Searching crystals that contain selenium for a target electronic permittivity

This page records a search among 10 crystals that contain selenium for an electronic permittivity of 5.89 (tolerance 0.10). Calculations were done one by one with PBEsol in the unnamed code. The band gap of each candidate is already known from earlier calculations, and I list it in the table below.

```json
[
  {"candidate": "AlAgSiTe2Se2 (C2)", "band gap (eV)": 1.5},
  {"candidate": "ZnSe (P4_2/mnm)", "band gap (eV)": 1.4},
  {"candidate": "CaSeO4 (Cmcm)", "band gap (eV)": 3.7},
  {"candidate": "LiAlCd2Se4 (I-42m)", "band gap (eV)": 1.6},
  {"candidate": "Zn2SeS (R3m)", "band gap (eV)": 1.4},
  {"candidate": "Li2In2SeS3 (C2)", "band gap (eV)": 2.0},
  {"candidate": "MgZn5Se2S4 (P3m1)", "band gap (eV)": 1.6},
  {"candidate": "GeSnSeS3 (P1)", "band gap (eV)": 1.7},
  {"candidate": "MgZnSe2 (P-4m2)", "band gap (eV)": 1.8},
  {"candidate": "MgGa2Te2Se2 (C2)", "band gap (eV)": 1.5}
]
```

In earlier results for crystals that contain selenium, the electronic permittivity is mostly lower when the band gap is larger. This trend guides the choice. The search starts at MgGa2Te2Se2, whose electronic permittivity is 8.16. Above the target, so I went to a larger band gap. Li2In2SeS3 (2.0 eV) gives 5.38. Linear estimate: band gap of about 1.9 eV. Nearest candidate left: MgZnSe2 (1.8 eV), result 5.96. This is the crystal I was looking for, so the search ends here.